# Locating a prescribed formation energy among crystals that contain indium

The task is to identify, among 14 crystals that contain indium, one with a formation energy of −0.895 eV/atom within 0.040 eV/atom. Calculations with PBEsol in GPAW 26.7.0 are carried out for one candidate at a time. Each candidate's mean atomic mass, known beforehand, is given in the following table.

\begin{tabular}{lrr}
\hline
candidate & structure & mean atomic mass (u) \\
\hline
Y2InN3 & C2/c & 56 \\
InCu & R-3m & 89 \\
InCoNi2Bi & P3m1 & 100 \\
InSb & I-4m2 & 118 \\
In2Au & CdI2 type & 142 \\
GaIn3SbAs3 & Pmm2 & 95 \\
In2BiSb & P2\_1/m & 140 \\
AlIn3Se4 & I-42m & 86 \\
Ga3InAs4 & Cm & 78 \\
GaIn2Te3 & C2/m & 114 \\
Al2Ga3InSb3As3 & P1 & 81 \\
In4Ag3Bi & Pm & 124 \\
ZnIn2Te2Se2 & C2 & 101 \\
Na5In3O4 & I4/mmm & 44 \\
\hline
\end{tabular}

Earlier results for crystals that contain indium show that those with a higher mean atomic mass mostly have a higher formation energy, and this guides the choice of candidates.

The first candidate is InCu, whose formation energy comes out as 0.160 eV/atom.

The result lies above the target. Accordingly, Na5In3O4 was selected, whose mean atomic mass of 44 u is lower. Its calculation yielded −0.918 eV/atom.

The result matches the target of −0.895 eV/atom, so this is the crystal that was looked for.